### Screening crystals of two elements for a target maximum zone-centre phonon frequency without LO shift

The question is which of 11 crystals of two elements has a maximum zone-centre phonon frequency without LO shift of 149.6 cm⁻¹, within 9.0 cm⁻¹. I calculate the maximum zone-centre phonon frequency without LO shift with PET-MAD-S 1.6 in UPET, one candidate at a time.

Earlier calculations give the volume per atom for each candidate, as follows.

```
candidate   structure  volume per atom (Å³)
GaSn            I-4m2                  23.0
MoGe2          I4/mmm                  15.0
ZnSe         wurtzite                  22.8
AgMo3            P2/m                  16.0
YGa3       Cu3Au type                  19.3
InF3             R-3c                  14.5
Ge2Pb           P-6m2                  29.2
PtPb2        fluorite                  25.8
ScS         rock salt                  17.7
AgBi2          I4/mmm                  27.1
ZrRu        CsCl type                  17.5
```

Earlier results for crystals of two elements show that those with a larger volume per atom mostly have a lower maximum zone-centre phonon frequency without LO shift. This relation guides the choice among the candidates.

The first candidate is ScS, with a maximum zone-centre phonon frequency without LO shift of 324.0 cm⁻¹. That is too high, so the next candidate should have a larger volume per atom. I chose GaSn, whose volume per atom is 23.0 Å³. It gives 151.7 cm⁻¹. The result meets the target value 149.6 cm⁻¹, so this is the crystal I was looking for.